Calculations with WC in Elk are used to find which of 8 crystals with the zinc-blende structure reaches a minimum direct gap of 0.486 eV, within 0.100 eV. We go through the candidates one by one. These results rest on structures relaxed with PBEsol, which is another method than the one used here.

Each candidate comes with a known mean atomic mass, as listed here.

| candidate | mean atomic mass (u) |
|---|---|
| TiGe | 60 |
| AlP | 29 |
| InP | 73 |
| GaP | 50 |
| AlAs | 51 |
| CdSe | 96 |
| BP | 21 |
| ZnO | 41 |

In earlier results for crystals with the zinc-blende structure, crystals with a higher mean atomic mass mostly show a smaller minimum direct gap. The choice of candidate follows this trend. We start the search with GaP and obtain 1.761 eV. Too high. To bring the value down, we move to a higher mean atomic mass. The next candidate is InP with 73 u, and it gives 0.519 eV. The result lies within the tolerance, so we have found the crystal we wanted after two runs.